So here's the problem: of 14 crystals of space group I4/mmm, which one has a band gap of 6.6 eV, to within 0.2 eV? We'll compute the band gap one candidate at a time, with PBE0 in VASP 6.6.1. Just so it's clear, the relaxation of the structures was done earlier, with r2SCAN.

We start with the mean atomic mass, which is known for all of them.

<table>
<tr><th>candidate</th><th>mean atomic mass (u)</th></tr>
<tr><td>Pb3Te2S</td><td>151.5</td></tr>
<tr><td>K3ScCl4F2</td><td>34.2</td></tr>
<tr><td>SrCu2S2</td><td>55.8</td></tr>
<tr><td>Sc2GaN3</td><td>33.6</td></tr>
<tr><td>K2Na2Cl2O</td><td>30.2</td></tr>
<tr><td>CaCu2S2</td><td>46.3</td></tr>
<tr><td>Ag5Cl4F</td><td>70.0</td></tr>
<tr><td>Bi2SeO2</td><td>105.8</td></tr>
<tr><td>BaCu2S2</td><td>65.7</td></tr>
<tr><td>Li3ScCl4F2</td><td>24.6</td></tr>
<tr><td>GaIn2N3</td><td>56.9</td></tr>
<tr><td>Ba3In2O6</td><td>67.1</td></tr>
<tr><td>K2Na2I2O</td><td>56.3</td></tr>
<tr><td>CsRbK2Nb4O12</td><td>43.0</td></tr>
</table>

Among crystals of space group I4/mmm, a higher mean atomic mass has mostly gone with a smaller band gap in earlier results, so we can use the mean atomic mass as a guide.

For the first run we take Ag5Cl4F and get 2.5 eV. Since that's too low, we look for a lower mean atomic mass. For Li3ScCl4F2 the mean atomic mass is 24.6 u, and the result is 6.5 eV. The result for Li3ScCl4F2 is 6.5 eV, which meets the target after two runs altogether.